Tuning the lattice parameter c of Y2AlIn2N5 (Imm2) through the pressure

At which pressure does the lattice parameter c of Y2AlIn2N5 (Imm2) come to 16.36 Å, within 0.01 Å? Calculations with PBE in VASP 6.6.1 answer this. At present, the runs are limited to 0, 3, 6 and 9 GPa.

A first calculation at 3 GPa yields 16.26 Å.

It is known that pressure usually shortens the lattice parameters. With the current value too low, the next setting is 0 GPa, and it gives 16.35 Å.

This is within the tolerance, so the search ends here.